### Share of Sr replaced by Ba and the bulk modulus of SrF2 (fluorite)

The task is to find the share of Sr replaced by Ba at which the bulk modulus of SrF2 (fluorite) reaches 62.27 GPa, within 0.60 GPa. PBEsol calculations in VASP 6.6.1 provide the answer. We can run calculations only at 0, 25, 50, 75 and 100 %.

The search begins at 0 %, which gives 73.67 GPa. The search opens at the extreme end of the range, and the result there is too high. That leaves settings on one side only. We run 25 % next and obtain 70.29 GPa. From the last two runs, a linear estimate gives about 84 %. The closest setting is 75 %, and it gives 64.95 GPa. Progress is in the right direction but insufficient, so we push on to 100 %. This gives 62.56 GPa. The result lies within the tolerance, which ends the search after four runs.